## Matching a target minimum direct gap within crystals that contain tin

13 crystals that contain tin are candidates. Target minimum direct gap: 3.4 eV, within 0.1 eV. Each is calculated in turn with r2SCAN+D3(BJ) in VASP 6.6.1. Geometries come from an earlier relaxation with PBEsol.

Each candidate with its known mean atomic mass:

```
candidate            mean atomic mass (u)
SnO2 (P6_422)                          50
Si2GeSnO8 (Imm2)                       31
Cs2GeSnCl6 (P4/mmm)                    67
SrCaSn2O6 (Fm-3m)                      46
SnO2 (P2_13)                           50
K2Sn2O3 (I2_13)                        52
CdSnO3 (Pnma)                          56
Cd5SnSe4S2 (P3m1)                      88
SnSiO4 (Cmmm)                          35
CaSnNCl (R3m)                          52
Cs2SnPbCl6 (P4/mmm)                    80
ZnGe2SnN4 (Cm)                         48
SrCaSn2O6 (P4/mmm)                     46
```

For crystals that contain tin, earlier results link a higher mean atomic mass mostly to a smaller minimum direct gap, which guides the next choice.

Beginning with Cd5SnSe4S2, the result is 1.1 eV. The value lies below the target, and a candidate with a lower mean atomic mass is taken: SnO2 (P6_422) (50 u), which gives 2.7 eV. The result is too low, so Si2GeSnO8 follows, its mean atomic mass lower at 31 u. Result 3.4 eV. This crystal lies within tolerance of the target, and the search is complete.